Finding the biaxial strain in the (100) plane at which Ni3Sn4 (C2/m) reaches a target density

This search varies the biaxial strain in the (100) plane for Ni3Sn4 (C2/m) until its density comes within 0.01 g/cm³ of 8.63 g/cm³. Each run uses PET-OMat-S in UPET. Runs are possible only at -3, -2, -1 and 0 %.

Starting at 0 %, the calculation returns 8.48 g/cm³. The value so far is too low. Since stretching a crystal usually lowers its density, the next run uses −2 %. It gives 8.63 g/cm³. The result is close enough to the target of 8.63 g/cm³. The search stops here.